You wanted to know which of the 9 films with (11-20) faces has an electron affinity of 4.4 eV, within 0.1 eV. Since the electron affinity has to be calculated for one candidate at a time, I ran them one after another with r2SCAN in VASP.

The following table gives the band gap of all the candidates, as found in earlier calculations.

```
candidate,crystal structure,film,band gap (eV)
Al2GaAs2P(11-20),P3m1,7.9 Å,1.50
Ga2BAs3(11-20),P3m1,5.8 Å,0.28
ScAl2InN4(11-20),P3m1,6.6 Å,1.92
AlGaInAs3(11-20),P3m1,4.1 Å,2.05
GaIn4As5(11-20),R3m,8.5 Å,1.22
MgZn4Te5(11-20),R3m,6.5 Å,2.05
ZnHgSe2(11-20),P3m1,4.1 Å,2.32
NaCNO(11-20),R3m,6.9 Å,5.20
Al2InBP4(11-20),P3m1,3.8 Å,1.56
```

Among films with (11-20) faces, a larger band gap has mostly gone with a smaller electron affinity in earlier results, which helped decide which candidate to try.

The search began with AlGaInAs3(11-20), at 3.6 eV.

The value fell short, so I went on to GaIn4As5(11-20), whose band gap of 1.22 eV is smaller. It came out at 3.9 eV.

That is too low, so next I took a crystal with a smaller band gap: Ga2BAs3(11-20), whose band gap is 0.28 eV. It gave 5.0 eV.

No match turned up. Based on the rule behind the search and on what we have so far, the band gap of the crystal we are after ought to lie between 0.28 eV and 1.22 eV. The untried candidates all fall outside that range, so the search stops here, with GaIn4As5(11-20) at 3.9 eV as the closest result.